Target: a volume per atom of 14.69 Å³ for Ti3CoPd2Ge3 (Amm2), to within 0.01 Å³, by varying the biaxial strain in the (001) plane. Calculations were done with PBEsol in GPAW. Calculations can only be run at the following settings: -0.5, 0, +0.5 and +1 %.

We started at 0 %, which gives 14.62 Å³. Stretching a crystal usually gives it more volume, as is well established. With the value too low, the search moves to +0.5 % and obtains 14.69 Å³. This meets the target: +0.5 % gives 14.69 Å³, after two runs in all.